# Choice of biaxial strain in the (010) plane for a target band gap in ZnCd2Te3 (Cmc2_1)

For ZnCd2Te3 (Cmc2_1), the band gap is to be brought to 0.689 eV, within 0.020 eV, by choice of biaxial strain in the (010) plane. Each run is a calculation with PBEsol in VASP. Runs can be carried out at -1, 0, +1 and +2 % and at no other setting.

First run: 0 %, result 0.784 eV. Too high. To find the direction, a second run follows at -1 %, with the result 0.801 eV.

Wrong direction. The next run, at +1 % on the other side, gives 0.737 eV. A line through the last two points meets the target at about +2.5 %. The run at +2 %, the nearest setting, yields 0.638 eV. The search ends without a match. The neighbouring settings +1 % and +2 % give results on either side of 0.689 eV, and both lie outside the tolerance. The nearer of the two is +1 % (0.737 eV). Linear interpolation places the target at about +1.5 %.